### Effect of share of Cd replaced by Zn on the formation energy of Cd4Te2SeS (Pmm2), with a target value in view

Using PBE in VASP, I look for the share of Cd replaced by Zn at which Cd4Te2SeS (Pmm2) reaches a formation energy of −0.518 eV/atom, within 0.002 eV/atom. Runs are available at 0, 25, 50, 75 and 100 % and at no other settings.

The first run, at 100 %, gives −0.566 eV/atom. My first run used the setting at one end of the range, and its result came out too low. That leaves only settings on one side, so I ran 50 % next, which gives −0.529 eV/atom. Drawing a straight line through the last two results puts the target near 35 %. At 25 %, the nearest setting, I obtain −0.523 eV/atom. A linear estimate from the two latest runs gives about 4 %. The closest setting I can use is 0 %. It gives −0.517 eV/atom. This result lies within the tolerance of the target, and I stop after four runs.

I summarise all of these runs in the following table, in the order made.

```
share replaced (%)  formation energy (eV/atom)
100                                     −0.566
50                                      −0.529
25                                      −0.523
0                                       −0.517
```